This entry records a search among 12 crystals that contain phosphorus for one with a maximum zone-centre phonon frequency without LO shift of 432.11 cm⁻¹, within 20.00 cm⁻¹. Candidates are calculated one after another with r2SCAN, using VASP 6.6.1.

Each candidate's mean atomic mass is available beforehand and is given in the table.

| candidate | structure | mean atomic mass (u) |
|---|---|---|
| GaBP2 | P3m1 | 36 |
| AlB2PN2 | P3m1 | 18 |
| AlTlPN | Pmc2_1 | 69 |
| B4P3N | P-43m | 19 |
| GaIn2P3 | Imm2 | 65 |
| SrMg2AsP | P3m1 | 48 |
| KMgP | P4/nmm | 31 |
| Ca3Ag3BiP2 | P-6 | 79 |
| InBP2 | R3m | 47 |
| B3AsP2 | I-4m2 | 28 |
| K2Mg2SbP | P4mm | 47 |
| Ga3As2P | I-4m2 | 65 |

Among crystals that contain phosphorus, a higher mean atomic mass has mostly gone with a lower maximum zone-centre phonon frequency without LO shift in earlier results. The search uses this to pick the next candidate.

The first calculation, for K2Mg2SbP, gives a maximum zone-centre phonon frequency without LO shift of 307.27 cm⁻¹.

The result falls short of the target, so a crystal with a lower mean atomic mass is needed. KMgP, with 31 u, gives 348.64 cm⁻¹.

The value is below the target. The next candidate has a lower mean atomic mass: B4P3N, at 19 u, which gives 887.39 cm⁻¹.

Drawing a straight line through the two latest results gives a mean atomic mass of about 29 u. B3AsP2, with 28 u, is the nearest of those remaining and gives 793.04 cm⁻¹.

The search ended without a match. Going by the results so far and the rule that guided the search, the wanted crystal should have a mean atomic mass between 28 u and 31 u, but none of the untried candidates falls within that range. The closest result was that of KMgP, at 348.64 cm⁻¹.